To find which of 11 crystals of space group Cm reaches an estimated Vickers hardness of 4.0 GPa (within 0.2 GPa), candidates were run one by one with PBEsol in the unnamed plane-wave code. Below are the candidates with their volume per atom, obtained in earlier calculations.

| candidate | volume per atom (Å³) |
|---|---|
| Si7Ge4Sn | 21.9 |
| B4AsP3 | 12.0 |
| Al5InSbAs4P | 24.1 |
| AlGa3P2N2 | 15.2 |
| AlGaInP3 | 21.9 |
| AlGaIn2AsP3 | 23.3 |
| Ga6SbAsP4 | 21.7 |
| Al4SbAsP2 | 23.0 |
| AlB2SbAsP | 17.3 |
| AlGa2In3As2P4 | 23.5 |
| Ga2In2Sb3As | 29.9 |

Earlier results for crystals of space group Cm show that those with a larger volume per atom mostly have a lower estimated Vickers hardness. This guides the choice of candidates.

Starting with Al4SbAsP2 gives an estimated Vickers hardness of 5.9 GPa. Next, AlGa2In3As2P4, picked for its larger volume per atom of 23.5 Å³ because the last value was too high. It returns 5.6 GPa. Too high. Moving to a larger volume per atom, the next candidate is Al5InSbAs4P (24.1 Å³), which gives 5.3 GPa. That is too high, so a crystal with a larger volume per atom is next: Ga2In2Sb3As, with a volume per atom of 29.9 Å³. It gives 3.9 GPa. Since this crystal fits, the search stops after four runs.